At which strain along [110] under uniaxial stress does the lattice thermal conductivity at 300 K of SiO2 (rutile) reach 88.0 W/(m K) within 2.0 W/(m K)? Determined by calculations with PBEsol in VASP 6.6.1. Only the settings -3.6, -2.4, -1.2 and 0 % are available for runs.

Run 1 at -2.4 %: 97.7 W/(m K). The value is too high, and the direction is not yet known. A second run at -3.6 % gives 100.7 W/(m K). That step moved away from the target. At 0 %, on the other side, the result is 83.5 W/(m K). A straight line through the last two results points to about -0.9 %. The nearest setting, -1.2 %, gives 92.1 W/(m K). No setting meets the target of 88.0 W/(m K). The neighbouring settings -1.2 % and 0 % bracket it, but neither is within tolerance. Closest is -1.2 % with 92.1 W/(m K). A linear interpolation reaches the target at about -0.6 %.

All runs, in the order made:

| strain (%) | lattice thermal conductivity at 300 K (W/(m K)) |
|---|---|
| -2.4 | 97.7 |
| -3.6 | 100.7 |
| 0 | 83.5 |
| -1.2 | 92.1 |